Here the pressure is varied until the calculated band gap of KClO4 (F-43m) lies within 0.010 eV of 5.035 eV. All runs use PBE+D3 in CP2K. Calculations are limited to a fixed set of settings, namely 0, 1.5, 3 and 4.5 GPa.

Starting at 1.5 GPa, the workflow obtains 4.905 eV. Because the result is too low and one run cannot tell which way to go, 3 GPa is tried as a second setting, giving 4.969 eV. Following a straight line through the previous two runs, the target should lie near 4.5 GPa. The nearest setting that can be used is 4.5 GPa, and it yields 5.028 eV. The run at 4.5 GPa gives 5.028 eV, which meets the target of 5.035 eV. In total, three runs were needed.